Screening crystals of 5 elements for a target effective electron mass

Among 11 crystals of 5 elements, the workflow seeks one with an effective electron mass within 0.02 mₑ of 0.41 mₑ, calculating the effective electron mass with r2SCAN in the unnamed code for one candidate at a time.

Each candidate's band gap, as obtained in earlier calculations, is given here.

```
candidate       structure  band gap (eV)
CsNaPdI2Br4         I-4m2          0.643
CaCu2SnSe3S            Cm          0.725
Al5Ga6InSb9As3         Cm          0.625
CaMgAlAgS4            I-4          2.698
CaMgGaAgSe4           I-4          1.863
Mg2AlInP2O10         P2_1          4.524
BaSrZrHfO6          F-43m          4.021
BaSr2CaSb2O          I4mm          1.268
ScZn2Al2InO8         C2/m          3.384
Zn2AlAgS3O             Cm          1.589
Al2GaInCu4O8         C2/m          1.574
```

For crystals of 5 elements, the effective electron mass is mostly larger where the band gap is larger, according to earlier results. The next candidate is chosen on this basis. Run 1: Al5Ga6InSb9As3, giving 0.09 mₑ. Too low. A candidate with a larger band gap is next, ScZn2Al2InO8 (3.384 eV), which gives 0.33 mₑ. Linear estimate: band gap of about 4.304 eV. Nearest remaining candidate: Mg2AlInP2O10 (4.524 eV), giving 0.56 mₑ. From a straight line through the last two runs, the target lies near a band gap of 3.781 eV. BaSrZrHfO6 (4.021 eV) is nearest among the rest and gives 0.51 mₑ. The search ended without a match. Based on the results so far and the search rule, the wanted crystal should have a band gap between 3.384 eV and 4.021 eV, but no untried candidate falls in that range. The closest result was that of ScZn2Al2InO8, at 0.33 mₑ.